This part looks for the biaxial strain in the (001) plane that gives LiScTeS (Pmm2) a mean nearest-neighbour distance of 2.502 Å, within 0.002 Å. All runs use PBE in CP2K 2026.2. The workflow supports runs at -3, -2, -1 and 0 % and at no other settings.

To begin with, we calculate at 0 % and get 2.517 Å. The value so far is too high. Since stretching a crystal usually moves its atoms apart, the next setting to try is -1 %, which gave 2.503 Å. This meets the target of 2.502 Å within the tolerance, so no further runs are needed.